Finding the pressure that gives Zn2SeS (P3m1) a chosen density

For Zn2SeS (P3m1), the pressure is varied until the density reaches 4.75 g/cm³ within 0.01 g/cm³, with each run calculated by Stillinger-Weber in LAMMPS. The choice is limited to 0, 0.5, 1, 1.5 and 2 GPa, because runs were possible only at these settings.

The search begins at 0 GPa, and the result there is 4.69 g/cm³.

Up to this point the value was too low. It is known that pressure raises the density, so the search moved to 0.5 GPa and obtained 4.71 g/cm³.

From a straight line through the last two runs, the target should be reached near 1.50 GPa. The run at 1.5 GPa, the nearest available setting, gives 4.77 g/cm³.

The last two runs give a linear estimate of about 1.17 GPa. The nearest setting to this is 1 GPa, where the result is 4.74 g/cm³.

The result lies close enough to 4.75 g/cm³ to count as a match, and the search stopped here.